Let us find the share of Se replaced by Te at which SrSe (rock salt) reaches a volume per atom of 32.93 Å³, to within 0.30 Å³. We try settings one at a time, calculating each with UPET 0.3.1 at the PET-OMAD-S level. Only the settings 0, 25, 50, 75 and 100 % are open to us, so we work with these.

We start at 75 %. The result is 34.49 Å³.

That is too high. From one run we cannot tell which way to go, so we try 25 % next. It gives 31.43 Å³.

Drawing a straight line through the last two points, we expect the target near 50 %. We run the closest setting, 50 %, and get 33.08 Å³.

This meets the target of 32.93 Å³ within the tolerance, which took three runs in all.